**Tuning the density of SiGe4C3 (Pmm2) by varying the pressure**

For SiGe4C3 (Pmm2), a density of 4.724 g/cm³ is wanted, with a tolerance of 0.040 g/cm³. The pressure is changed from run to run, and the density is calculated each time with rev-vdW-DF2 in VASP 6.6.1. For this question, the settings at which runs can be carried out are 0, 2, 4 and 8 GPa, and no others.

A value of 4.190 g/cm³ is found in the first run, which is made at 0 GPa.

The result obtained so far is too low. This can be corrected by using the fact that pressure raises the density. On that basis 4 GPa is chosen, giving 4.721 g/cm³. This is within the tolerance, so the search is complete.